### Crystals of space group P-4m2 that contain nitrogen: screening by elastic constant C11

The elastic constant C11 of 8 crystals of space group P-4m2 that contain nitrogen is calculated one candidate at a time, with MACE-MPA-0 in MACE 0.3.16, until one comes within 6.00 GPa of 247.46 GPa.

The candidates and their formation energies, taken from earlier calculations, are as follows.

| candidate | formation energy (eV/atom) |
|---|---|
| TiAlN2 | −1.30 |
| KYMgN2 | −0.62 |
| Al2PN | −0.84 |
| In2PN | 0.03 |
| Ga2PN | −0.23 |
| Sc2AlInN4 | −1.12 |
| Pt2IN | 0.50 |
| VAlN2 | −0.96 |

The choice was guided by a trend found in earlier results for crystals of space group P-4m2 that contain nitrogen: where the formation energy is higher, the elastic constant C11 is mostly lower. Pt2IN is calculated first and gives 102.32 GPa. Since the result is too low, KYMgN2 is chosen next for its lower formation energy of −0.62 eV/atom. Its calculated value is 94.84 GPa. For KYMgN2, the value departs from the target against the expected trend. This shows that other factors besides the formation energy play a part. The search continues. Since the result is too low, TiAlN2 is chosen next for its lower formation energy of −1.30 eV/atom. Its calculated value is 308.92 GPa. By a straight line through the last two points, the target corresponds to a formation energy of about −1.10 eV/atom. Sc2AlInN4, with −1.12 eV/atom, is the closest of the remaining crystals and gives 246.23 GPa. This crystal is therefore the one sought.